Here is the question. At which strain along [010] under uniaxial stress does the density of Hf3TiVN5 (Imm2) reach 10.978 g/cm³, within 0.010 g/cm³? We answer it with PET-MAD-S 1.6 calculations in UPET. The catch is that runs exist for -1, 0, +1 and +2 % and for nothing in between.

Start with 0 %. The value comes out at 10.908 g/cm³.

Right now we are too low. From physics, stretching a crystal usually lowers its density. So the next run should use −1 %. That run gives 10.983 g/cm³.

That result falls inside the tolerance. The search ends here, with two runs in total.

Between the runs, interpolation gives about −0.93 % for a value of exactly 10.978 g/cm³.